The question is at which thickness of a hydrogen-capped film with (110) faces the ionisation energy of C (diamond) reaches 3.073 eV, within 0.020 eV. I answer it with rSCAN calculations in VASP. Structural relaxation was done separately, with PBE, before the calculations reported here. The settings open to me are 5.1, 8.8, 12.6 and 16.4 Å. Nothing in between can be run.

Starting point: 5.1 Å, with a result of 3.624 eV. The first run was at the end of the setting range, and its value was too high. With only one direction left, I moved to 8.8 Å, which gave 3.227 eV.

The direction was right, but the step was too short. The next run is at 12.6 Å, with 3.117 eV. Closer, but still short of the target. Going further, to 16.4 Å, gives 3.073 eV. This is close enough to the target of 3.073 eV, and the search ends after four runs.